Calculations with PBE+D3(BJ) in VASP locate the biaxial strain in the (0001) plane that brings the minimum direct gap of WTeS (R3m) to 1.38 eV, within 0.01 eV. Results are available solely for -0.5, 0, +0.5 and +1 %.

The first run, at +1 %, gives 1.47 eV. A value above the target at the outermost setting leaves settings on one side only. The next, 0 %, yields 1.43 eV. Going further in the same direction, the run at −0.5 % gives 1.39 eV. As this lies within the tolerance, no further runs are needed. The search took three runs.